A search among crystals of two elements for a chosen band gap

We look among 15 crystals of two elements for one with a band gap of 1.6 eV, within 0.3 eV. The band gap is calculated with DD-r2SCANH in VASP 6.6.1, one candidate after another. The atomic positions and cell shapes had already been relaxed with r2SCAN before the present calculations.

The known values of the mean atomic mass for all candidates are collected in the table below.

```
candidate	structure	mean atomic mass (u)
HfO2	Pbca	70
SiS2	I-42d	31
GaP	zinc blende	50
Al2O3	Cmc2_1	20
TiO2	Fd-3m	27
HfS2	Fd-3m	81
HfO2	P2_1/c	70
MgC2	C2/m	16
ZnSe	zinc blende	72
Al2S3	I4_1md	30
Se2C	C222_1	57
BeO	zinc blende	13
SiO2	P3_221	20
SnO2	rutile	50
MgC2	P4_2/mnm	16
```

For crystals of two elements, earlier results indicate that the band gap is mostly smaller where the mean atomic mass is higher. The choice of candidates follows this trend. The search opens with MgC2 (C2/m), which gives 4.6 eV. We are above the target, so a crystal with a higher mean atomic mass comes next. For SiS2, with 31 u, the value is 4.7 eV. With SiS2 the value moves away from the target, which shows that the mean atomic mass is not the only factor. We carry on with the search. To bring the value down, the next candidate is Se2C, with a higher mean atomic mass, namely 57 u. Its result is 1.5 eV. Since the result falls within the tolerance, the search ends with this crystal.